Finding the pressure at which Li2InSn (Heusler) reaches the wanted mean nearest-neighbour distance

Using PBEsol in GPAW 26.7.0, we search for the pressure at which the mean nearest-neighbour distance of Li2InSn (Heusler) equals 2.8023 Å within 0.0070 Å. Only the settings 0, 2, 4, 6 and 8 GPa are available for runs.

The first run, at 0 GPa, gives 2.9157 Å. The value so far is too high. Since pressure usually brings the atoms closer together, the next run used 4 GPa, which gave 2.8360 Å. The last two runs, joined by a straight line, point to about 5.7 GPa. The nearest setting available is 6 GPa, which gives 2.8052 Å. The target, 2.8023 Å, is met within tolerance. Search complete.

All runs described above, in the order made:

| pressure (GPa) | mean nearest-neighbour distance (Å) |
|---|---|
| 0 | 2.9157 |
| 4 | 2.8360 |
| 6 | 2.8052 |